**Search for the share of Ge replaced by C at which SiGe (Pm) reaches a given density**

Task: find the share of Ge replaced by C at which the density of SiGe (Pm) reaches 2.84 g/cm³, within 0.04 g/cm³. Each run calculates the density with GFN1-xTB in tblite. Only the settings 0, 33.3, 83.3 and 100 % are available for runs.

At 83.3 %, the first calculation gives 3.16 g/cm³. The result lies above the target, and a single run gives no direction. The run at 100 % gives 2.85 g/cm³. This meets the target 2.84 g/cm³ within the tolerance. The search ends here, after two runs.